The aim is to find which of 10 crystals of space group I-4m2 has a transverse speed of sound of 3.6 km/s, within 0.1 km/s. The transverse speed of sound is calculated with PET-MAD-S 1.6 in UPET 0.3.1, one candidate at a time.

Known values of the mean atomic mass for the candidates:

```
candidate,mean atomic mass (u)
AlIn2N3,49.8
Al2GaAsN2,37.8
LaSiGe,79.9
AlCuPt2,120.2
ZnCd2S3,64.4
AlGa4P5,46.1
In3SbAs2,102.7
Ga3SbAs2,80.1
Al3SbAs2,58.8
Al8Sb4As3P,59.9
```

For crystals of space group I-4m2, earlier results show that a higher mean atomic mass mostly goes with a lower transverse speed of sound, and the choice of candidates follows this.

The first candidate is Ga3SbAs2, with a transverse speed of sound of 2.6 km/s.

Too low, so we move to a lower mean atomic mass: AlGa4P5, with 46.1 u, gives 3.6 km/s.

This crystal satisfies the target within tolerance and is the one sought.